Tuning the change in volume per atom of AlCu (CsCl type) by pressure

At which pressure does the change in volume per atom of AlCu (CsCl type) come to -1.32 %, within 0.20 %? I settle this with r2SCAN calculations in VASP. The set of settings I can compute is fixed to 2, 4, 6 and 8 GPa, and no other setting can be checked.

I begin with a run at 8 GPa and obtain -5.15 %.

4 GPa is my second choice: the first run sat at one end of the available settings and returned a value that was too low, so the remaining options all lie on one side. The run with 4 GPa gives -2.75 %.

I estimate the target at about 1.6 GPa with a straight line through the previous two runs. Running at 2 GPa, the nearest setting, I obtain -1.43 %.

This is close enough to -1.32 %, so no further run is needed.